For SiGe2Sn (P3m1), the strain along [11-20] under uniaxial stress is sought at which the volume per atom equals 24.43 Å³ within a tolerance of 0.04 Å³. The calculations are done with LDA in GPAW. Only the settings -3, -1.5, 0, +1.5 and +3 % are available for the runs.

The search begins at +3 %, where the result is 24.64 Å³. The current value is too high. It is known that stretching a crystal usually gives it more volume, so the search continues with 0 %, which yields 24.25 Å³.

Taking the last two runs and assuming a straight line, the target is expected near +1.4 %. The nearest possible setting is +1.5 %, and it gives 24.45 Å³. This is within the tolerance, and the search ends here.

A complete list of the runs, given in the order in which they were performed, is provided in the table below.

```
strain (%)  volume per atom (Å³)
3                          24.64
0                          24.25
1.5                        24.45
```